At which biaxial strain in its plane does the ionisation energy of WMoTe4 (single layer) come to 4.86 eV, within 0.01 eV? This is determined here with PBE calculations carried out in Quantum ESPRESSO. For this question, the available settings are -2.4, -1.2, 0, +1.2 and +2.4 %. Runs at any setting in between cannot be made.

The initial run is made at 0 % and gives 4.80 eV.

The value lies below the target. Since one run alone does not indicate the direction to take, a second calculation is done at -1.2 %, which gives 4.75 eV.

A straight line through the last two results reaches the target at about +1.4 %. The nearest available setting is +1.2 %, which gives 4.86 eV.

With this result the target of 4.86 eV is met within the tolerance, and the search ends.